## Adjusting strain along [0001] under uniaxial stress to reach a target band gap for Al2GaAs2P (P3m1)

Which strain along [0001] under uniaxial stress gives Al2GaAs2P (P3m1) a band gap of 1.674 eV, within 0.004 eV? Each run is an r2SCAN calculation in VASP. Calculations can be done at -1.5, -0.75, 0, +0.75 and +1.5 % only.

Initial setting 0 % gives 1.656 eV. Too low. One run does not show which way to go, so a second run is made at -1.5 %: 1.685 eV. On a straight line through the last two runs, the target falls at about -0.93 %. The run at -0.75 %, closest to that, gives 1.674 eV. This meets the target: -0.75 %, with 1.674 eV.